Task: among 9 crystals of space group Imm2, find one with a minimum direct gap of 0.264 eV ± 0.050 eV. Each candidate is calculated separately with WC in SIESTA 5.4.2. All crystal structures had been relaxed with PBEsol before these calculations. The mean atomic mass of each candidate, known beforehand, is listed below.

```
candidate   mean atomic mass (u)
YScAlN3                    33.81
YScBN3                     31.12
AlGa2Sb2As                 80.81
YScInN3                    48.45
Cd3Te2Se                  111.90
ZnCd2SeS2                  72.22
YScGaN3                    40.93
AlIn2As3                   80.23
Si4GeSn                    50.61
```

Among crystals of space group Imm2, a higher mean atomic mass has mostly gone with a smaller minimum direct gap in earlier results, and the search uses this.

YScBN3 comes first and gives 0.761 eV.

Above the target. Next is Si4GeSn, whose mean atomic mass is higher at 50.61 u, with a result of 0.250 eV.

The crystal fits the target 0.264 eV. The search is finished.